Target band gap among crystals that contain aluminium

Which of 8 crystals that contain aluminium has a band gap of 5.716 eV, to within 0.200 eV? Calculations with PBE+D3(BJ) in GPAW, one candidate at a time, answer this. Before these calculations, all structures had been relaxed using PBE.

For every candidate, the mean atomic mass is known in advance and is listed below.

```
candidate     structure  mean atomic mass (u)
LaLuAl2O6            R3                 46.38
Al2SiGeO7            Cm                 24.24
AlPO4            P3_121                 20.33
Al2Cu            I4/mcm                 39.17
AlGaIn2As2P2         P1                 67.27
AlGa2InSb4           Cm                 96.04
AlGa5Sb6             Cm                 92.18
Al2SbAs          Pca2_1                 62.66
```

Previous results for crystals that contain aluminium point to a trend: a higher mean atomic mass mostly comes with a smaller band gap. The search follows this trend.

Starting with AlGa2InSb4, the result is 0.000 eV. Too low, then, so we look for a lower mean atomic mass and pick AlPO4 (20.33 u). The result is 5.648 eV. This is the crystal in question, found after two runs.